Calculations with rigid-ion Morse in LAMMPS were used to find the share of Sn replaced by Zr at which SrSnO3 (I4/mcm) has a density of 6.04 g/cm³, within 0.05 g/cm³. No runs can be made at settings other than 0, 25, 50, 75 and 100 %.

A first run was made at 0 % and gave 6.31 g/cm³. Since the first run already used an extreme setting and its value came out too high, the search could only continue in one direction. The next run was made at 50 %, which gave 5.81 g/cm³. A straight line through the last two runs reaches the target at about 27 %. The nearest available setting, 25 %, was run next and gave 6.06 g/cm³. With this result the target of 6.04 g/cm³ is reached within the tolerance, and the search was ended after three runs.